For KPrH2 (P-3m1), which pressure gives a density of 4.341 g/cm³, to within 0.030 g/cm³? Calculations with PBEsol, run in VASP 6.6.1, will tell us. Calculations can only be run at the following settings: 0, 1.5, 3 and 4.5 GPa.

We start at 1.5 GPa, which gives 4.577 g/cm³. The current value is too high, and pressure raises the density. This points towards 0 GPa, where the result is 4.329 g/cm³. That is within the tolerance, so 0 GPa is the answer, with a value of 4.329 g/cm³.